I looked for the biaxial strain in the (010) plane that brings the strain normal to the plane of AlGa4InN6 (Cm) to -0.644 %, within 0.100 %, using PBEsol in VASP and trying one setting after another. Runs are possible only at -2, -1, +1 and +2 %, so that is the set of settings to choose from.

My starting point was +2 %, and the result there was -1.207 %.

Since the value was too low and a crystal that is stretched in a plane usually gets thinner across it, the sensible next step was +1 %. It gave -0.637 %.

Since this lies within the tolerance, the search was complete after two runs.

Exactly -0.644 % would lie at about +1.01 %, going by an interpolation between the runs.